**Elastic constant C11 across crystals of space group R-3m**

I used MACE-MPA-0 in MACE 0.3.16 to find which of 14 crystals of space group R-3m reaches an elastic constant C11 of 44.8 GPa. The tolerance was 10.0 GPa, and each run covered one candidate. The mean nearest-neighbour distance of every candidate is already known from earlier calculations. I have listed them below.

| candidate | mean nearest-neighbour distance (Å) |
|---|---|
| Ni4CuAuSn2 | 2.57 |
| ScNbO2 | 2.20 |
| Lu2BiP | 2.85 |
| Co3Cu3Sn2 | 2.54 |
| BaCaC2O6 | 1.57 |
| VNiSi4 | 2.36 |
| In2AsP | 2.79 |
| LiSbTe2 | 3.05 |
| HgPb3Se4 | 3.04 |
| InAuO2 | 2.11 |
| La2AgAu4Pb | 3.07 |
| Sn8Sb4BrCl3 | 3.10 |
| LuZrN2 | 2.32 |
| Al2PN | 2.22 |

Earlier results tell us something about crystals of space group R-3m. When the mean nearest-neighbour distance is larger, the elastic constant C11 is mostly lower. I relied on that.

Ni4CuAuSn2 came first. Its elastic constant C11 is 238.5 GPa.

Too high, so I picked Sn8Sb4BrCl3, whose mean nearest-neighbour distance is larger at 3.10 Å. Its result is 48.0 GPa.

That matches the target of 44.8 GPa. The search ends with this crystal, after two runs.